The aim is to establish, by r2SCAN calculations in the unnamed plane-wave code, the strain along [001] under uniaxial stress at which the density of MgO2 (Pa-3) equals 3.26 g/cm³ to within 0.01 g/cm³. Runs are limited to -3, -1.5, 0, +1.5 and +3 %, and no intermediate settings are available.

We began at +1.5 %, which gives 3.28 g/cm³.

Because stretching a crystal usually lowers its density, a value that is too high points towards +3 %. That setting is run next and yields 3.26 g/cm³. That is close enough to the target, and the search stops at this point.